At what strain along [001] under uniaxial stress does the transverse strain of TiV4Mo (F-43m) reach -0.377 %, within 0.070 %? To be settled by CHGNet 0.3.0 calculations in the chgnet package. The available settings are -1.6, -0.8, +0.8 and +1.6 %. No runs are possible between or beyond them.

Starting at +1.6 % gives -0.768 %. The result is too low, and a crystal that is stretched in one direction usually shrinks across it. Moved to -0.8 % accordingly, which gives 0.351 %. A straight line through the last two runs reaches the target at about +0.76 %. Nearest available setting is +0.8 %, which gives -0.361 %. Inside the tolerance, so search finished. Total: three runs.